Among 11 point defects in crystals that contain molybdenum, we look for one whose change in volume per atom comes to -1.351 %, with a tolerance of 0.080 %. We compute the change in volume per atom candidate by candidate, using EAM in LAMMPS.

The following table shows the distance to the site's neighbours of the candidates, which earlier calculations provide.

```json
[
  {"candidate": "ZrMo2", "crystal structure": "cubic Laves", "defect": "6.25% W", "mean distance to neighbours (Å)": 2.688},
  {"candidate": "NiMo", "crystal structure": "P4/mmm", "defect": "12.5% W, +1.6% biaxial strain in the (001) plane", "mean distance to neighbours (Å)": 2.658},
  {"candidate": "PtMo3", "crystal structure": "Pm-3n", "defect": "25% Au", "mean distance to neighbours (Å)": 2.834},
  {"candidate": "WMo3", "crystal structure": "Immm", "defect": "16.7% Ta", "mean distance to neighbours (Å)": 2.744},
  {"candidate": "Ta3WMo2", "crystal structure": "Amm2", "defect": "25% Ag", "mean distance to neighbours (Å)": 2.998},
  {"candidate": "TiMo", "crystal structure": "CsCl type", "defect": "Zr-doped, cell of 32 atoms", "mean distance to neighbours (Å)": 2.803},
  {"candidate": "Ti2Mo5", "crystal structure": "Fmmm", "defect": "10% Ta", "mean distance to neighbours (Å)": 2.769},
  {"candidate": "W2Mo", "crystal structure": "I4/mmm", "defect": "Ta-doped, cell of 27 atoms", "mean distance to neighbours (Å)": 2.746},
  {"candidate": "W5Mo", "crystal structure": "Cmmm", "defect": "5% Ta", "mean distance to neighbours (Å)": 2.745},
  {"candidate": "AlPtMo6", "crystal structure": "Pm-3", "defect": "Cu-doped, cell of 32 atoms", "mean distance to neighbours (Å)": 2.811},
  {"candidate": "Mo", "crystal structure": "bcc", "defect": "6.25% Fe", "mean distance to neighbours (Å)": 2.690}
]
```

Earlier results show a trend for point defects in crystals that contain molybdenum. When their distance to the site's neighbours is larger, their change in volume per atom is mostly larger as well, so I let this guide the choice. We start with Ta3WMo2 with 25% Ag, whose change in volume per atom comes out at 1.528 %. With the result above the target, we turn to a smaller distance to the site's neighbours. The candidate Mo with 6.25% Fe has a distance to the site's neighbours of 2.690 Å and gives -1.395 %. The search stops here, after two runs, because this crystal meets the target closely enough.